The task is to pick, from 11 crystals of space group R32 that contain oxygen, one with a band gap of 7.5 eV, allowing 0.2 eV either way. The band gap of each candidate is calculated with HSE06@PBE in GPAW, one at a time. Before these calculations, the structures had been relaxed with another method, PBEsol.

The table below gives the known mean atomic mass of each candidate.

| candidate | mean atomic mass (u) |
|---|---|
| ZrAl2PbO6 | 44.84 |
| KLiBi2O6 | 56.00 |
| SiO2 | 20.03 |
| HfHgO3 | 85.42 |
| MgSnO3 | 38.20 |
| CsLiNb2O6 | 42.17 |
| NaLiNb2O6 | 31.17 |
| LaLu2YO6 | 67.38 |
| CdSnO3 | 55.82 |
| KBe2BO3F2 | 17.10 |
| BaAl2B2O7 | 27.08 |

A useful guide here comes from earlier results for crystals of space group R32 that contain oxygen. In these, a higher mean atomic mass is mostly found together with a smaller band gap, and we chose candidates accordingly.

Our first choice is MgSnO3, with a calculated band gap of 4.0 eV. That is too low. The next candidate should have a lower mean atomic mass, so we choose KBe2BO3F2, with 17.10 u, and obtain 8.0 eV. The last two results define a straight line, which meets the target at a mean atomic mass of about 19.74 u. Of the remaining candidates, SiO2 with 20.03 u is nearest to this, and it gives 7.4 eV. That matches the target of 7.5 eV, and so this crystal is the one sought. The search took three runs in total.